Question: which of 14 crystals that contain antimony has a density of states near the Fermi level of 0.534 states/eV per atom, within 0.040 states/eV per atom? The density of states near the Fermi level is calculated for one candidate at a time with LDA in Elk. All geometries come from an earlier relaxation with r2SCAN. Listed below is the mean atomic mass of each candidate, known in advance.

```
candidate     structure  mean atomic mass (u)
TiSb          rock salt                  84.8
AlSb              I-4m2                  74.4
Ga4Sb3P           P-43m                  84.4
Ni3Cu3Sb2          Pmm2                  76.3
Sr2Ti2Sb2OF2     I4/mmm                  63.2
InBSb2              R3m                  92.3
ScSb           P6_3/mmc                  83.4
NiSb          NiAs type                  90.2
Ba3Sb             Fm-3m                 133.4
NiSb          rock salt                  90.2
TiSb          NiAs type                  84.8
NiSb           P6_3/mmc                  90.2
PbSbNO2          P4/mmm                  75.0
GaBSbAs            Pmm2                  69.3
```

For crystals that contain antimony, earlier results link a higher mean atomic mass to a higher density of states near the Fermi level in most cases. The choice of candidates follows that trend.

1. First up is GaBSbAs, at 0.049 states/eV per atom.
2. With the result too low, the search moves to NiSb (NiAs type), whose mean atomic mass is 90.2 u, a higher value. It yields 0.518 states/eV per atom.

Since this crystal fits, the search stops after two runs.